Among 12 crystals of space group Cmmm, one with a mean nearest-neighbour distance of 1.90 Å, within 0.03 Å, is sought. Each candidate gets a separate PBEsol calculation in VASP. For guidance, the mean atomic mass of each candidate is given here.

<table>
<tr><th>candidate</th><th>mean atomic mass (u)</th></tr>
<tr><td>Nb2O5</td><td>37.97</td></tr>
<tr><td>VMo3</td><td>84.70</td></tr>
<tr><td>VCr2O6</td><td>27.88</td></tr>
<tr><td>Al3Ni5</td><td>46.80</td></tr>
<tr><td>CdAuSi8</td><td>53.41</td></tr>
<tr><td>Ag3Ru</td><td>106.17</td></tr>
<tr><td>Ti3SiO8</td><td>24.97</td></tr>
<tr><td>TaAsSe2O2</td><td>74.30</td></tr>
<tr><td>V4CN3</td><td>32.23</td></tr>
<tr><td>Al6CuPt3Ir2</td><td>99.59</td></tr>
<tr><td>SnSO4</td><td>35.79</td></tr>
<tr><td>CoMo7</td><td>91.32</td></tr>
</table>

Earlier results for crystals of space group Cmmm show that a higher mean atomic mass mostly goes with a larger mean nearest-neighbour distance. This guides the choice.

For V4CN3, the first candidate, the mean nearest-neighbour distance comes out as 2.03 Å. Too high, so the search moves to a lower mean atomic mass and takes Ti3SiO8 (24.97 u), which yields 1.86 Å. A linear estimate gives a mean atomic mass of about 26.68 u for the target. Among those left, VCr2O6 with 27.88 u is closest, and its value is 1.88 Å. This crystal fits the target, and no further candidates are needed.